Finding which of the 9 crystals with the cubic perovskite structure has a shear modulus of 102.6 GPa, within 4.0 GPa, meant calculating the candidates one after the other, which I did with PET-MAD-S 1.6 in UPET.

The following table gives the mean nearest-neighbour distance of all the candidates, as found in earlier calculations.

| candidate | mean nearest-neighbour distance (Å) |
|---|---|
| NaMoSe3 | 2.70 |
| RbMgF3 | 2.20 |
| BaMoO3 | 2.19 |
| CsHgCl3 | 2.88 |
| TlHgCl3 | 2.84 |
| SrZrO3 | 2.24 |
| SrTiO3 | 2.11 |
| LiCdF3 | 2.35 |
| NaMoC3 | 2.20 |

Among crystals with the cubic perovskite structure, a larger mean nearest-neighbour distance has mostly gone with a lower shear modulus in earlier results, which helped decide which candidate to try.

The search began with RbMgF3, at 50.1 GPa. To bring the value up, the next candidate needed a smaller mean nearest-neighbour distance, so I took SrTiO3 (2.11 Å), which gave 114.8 GPa. The last two results, joined by a straight line, point to a mean nearest-neighbour distance of about 2.13 Å. Among the remaining crystals BaMoO3 is closest, with 2.19 Å, and it gave 89.8 GPa. After three runs, the search has come up empty. Going by the results so far and the rule we used to pick candidates, the crystal we want should have a mean nearest-neighbour distance between 2.11 Å and 2.19 Å, but none of the untried candidates falls in that range. The closest we got was SrTiO3's, at 114.8 GPa.